### The pressure required for a prescribed density in La4S3O3 (P2/m)

This search targets a density of 5.659 g/cm³ (within 0.020 g/cm³) for La4S3O3 (P2/m) by varying the pressure. All runs use PET-MAD-S 1.6 in UPET 0.3.1. I could only run calculations at 0, 1.5, 3, 4.5 and 6 GPa, so the answer is restricted to these settings.

I begin at 1.5 GPa, where I find 5.446 g/cm³. At this point my result was too low. It is known that pressure raises the density, so the next setting I chose was 3 GPa, and it yielded 5.561 g/cm³. The last two runs, joined by a straight line, put the target at roughly 4.3 GPa. At 4.5 GPa, the nearest available setting, I find 5.667 g/cm³. This is close enough to 5.659 g/cm³ to meet the tolerance, and I stopped there.